## A screen of crystals that contain strontium for a chosen Young's modulus

Which of 14 crystals that contain strontium has a Young's modulus of 107.42 GPa, within 9.00 GPa? The Young's modulus is calculated for one candidate at a time with MACE-MPA-0 in MACE 0.3.16. For each candidate, the formation energy from earlier calculations is given in the table below.

| candidate | formation energy (eV/atom) |
|---|---|
| BaSr2O3 (Cmcm) | -2.699 |
| K5Sr2Bi3 (I4/mmm) | -0.527 |
| Sr2ZrNbO6 (P4/mmm) | -3.114 |
| BaSrAl2As2 (Pm) | -0.603 |
| SrCaCd4Sb4 (C2/m) | -0.492 |
| BaSrHf2O6 (Fm-3m) | -3.522 |
| Cs5Sr2As3 (I4/mmm) | -0.530 |
| SrMgTi2O6 (Fm-3m) | -2.971 |
| Sr3LaSi8 (C222) | -0.432 |
| Ba3SrBiSb (Imm2) | -0.818 |
| Sr3SiO (Pm-3m) | -1.353 |
| SrCaZr2O6 (Fm-3m) | -3.287 |
| SrTi2SnO6 (Amm2) | -2.899 |
| BaSrHfSnO6 (P4/nmm) | -2.928 |

Among crystals that contain strontium, a higher formation energy has mostly gone together with a lower Young's modulus in earlier results, and the choice of candidates is guided by this.

For Sr2ZrNbO6, the first candidate, the Young's modulus comes out as 200.14 GPa. The result lies above the target. Moving to a higher formation energy, we calculate Sr3SiO (formation energy -1.353 eV/atom) and find 84.50 GPa. The value falls short of the target, so we turn to a lower formation energy and calculate BaSr2O3 (-2.699 eV/atom), which yields 92.05 GPa. This is too low, so a crystal with a lower formation energy comes next: BaSrHfSnO6, whose formation energy is -2.928 eV/atom. It gives 225.82 GPa. The last two results define a straight line that reaches the target at a formation energy of about -2.725 eV/atom. The nearest candidate still available is SrTi2SnO6, with -2.899 eV/atom, and its result is 106.84 GPa. SrTi2SnO6 meets the target with 106.84 GPa, after five runs.